The task is to find, among 10 crystals that contain lutetium, one with an effective hole mass of 0.37 mₑ, to within 0.06 mₑ. Each candidate is calculated separately with PBEsol in GPAW.

For each candidate, the minimum direct gap is already known from previous calculations:

<table>
<tr><th>candidate</th><th>structure</th><th>minimum direct gap (eV)</th></tr>
<tr><td>Lu2Zr2O7</td><td>Fd-3m</td><td>2.30</td></tr>
<tr><td>RbLuTe2</td><td>R-3m</td><td>1.99</td></tr>
<tr><td>LuTaO4</td><td>Pc</td><td>3.53</td></tr>
<tr><td>LuScAl2O6</td><td>P-6m2</td><td>2.58</td></tr>
<tr><td>LaLuAl2O6</td><td>P-3m1</td><td>3.60</td></tr>
<tr><td>LuScIn2N4</td><td>P2/m</td><td>2.02</td></tr>
<tr><td>Na2LuAgI6</td><td>Fm-3m</td><td>2.08</td></tr>
<tr><td>LuAgSe2</td><td>P2_12_12_1</td><td>0.99</td></tr>
<tr><td>LuScB2S6</td><td>R-3</td><td>1.96</td></tr>
<tr><td>LuScAl2Se6</td><td>P2_1/c</td><td>0.54</td></tr>
</table>

To choose among the candidates, we use what earlier results for crystals that contain lutetium show: a larger minimum direct gap mostly comes with a larger effective hole mass.

The search starts with LaLuAl2O6, which gives 1.93 mₑ. The value is too high. A smaller minimum direct gap should help, so LuScB2S6 (1.96 eV) is next. Its result is 0.56 mₑ. That is too high, so the next candidate has a smaller minimum direct gap: LuAgSe2, with 0.99 eV. It gives 0.50 mₑ. Since the result lies above the target, we turn to a crystal with a smaller minimum direct gap. This is LuScAl2Se6, at 0.54 eV, and it gives 0.31 mₑ. This is close enough to 0.37 mₑ, so this crystal is the answer to the search.